### GeSn (zinc blende): finding the pressure that gives a chosen volume per atom

At which pressure does the volume per atom of GeSn (zinc blende) come to 26.4 Å³, within 0.1 Å³? I answered this with LDA calculations in CP2K 2026.2. The settings are limited to 0, 1, 2 and 4 GPa, so any run has to use one of them.

I started at 0 GPa, which gave 27.2 Å³. The current value is too high. Pressure lowers the volume per atom, so I chose 1 GPa as the next setting. It gave 26.8 Å³. A linear estimate from the last two runs points to about 2.0 GPa. I used 2 GPa, the closest available setting, and it gave 26.4 Å³. This run meets the target. The answer is 2 GPa, with 26.4 Å³, found in three runs.